For WMo3S8 (Pmm2), we search for the biaxial strain in the (010) plane that gives an effective hole mass of 0.83 mₑ, within 0.01 mₑ. Each run uses PBE+D3(BJ) in VASP 6.6.1. We pick the answer from -2.4, -1.2, 0, +1.2 and +2.4 %, because those are the only settings we can run.

Starting at 0 %, we obtain 0.70 mₑ. This is too low, and one run does not show which way to go, so we try +1.2 % next. It gives 0.66 mₑ.

The last step moves the result in the wrong direction. We turn back to -1.2 % and get 0.75 mₑ. The linear estimate from the last two runs points to about -3.3 %, so we run the nearest setting, -2.4 %, and get 0.82 mₑ. That is within the tolerance, so no further runs are needed.